Goal: find the strain along [110] under uniaxial stress at which the density of ThRu2Ge2 (I4/mmm) reaches 10.828 g/cm³, within 0.006 g/cm³. Calculated with PBEsol in the unnamed code. Settings are limited to -0.8, 0, +0.8 and +1.6 %. Other values cannot be run.

Run 1, at +0.8 %, gives 10.743 g/cm³. -0.8 % is next, because stretching a crystal usually lowers its density and the value so far is too low. It gives 10.824 g/cm³. The result is within the tolerance. The search is finished after two runs.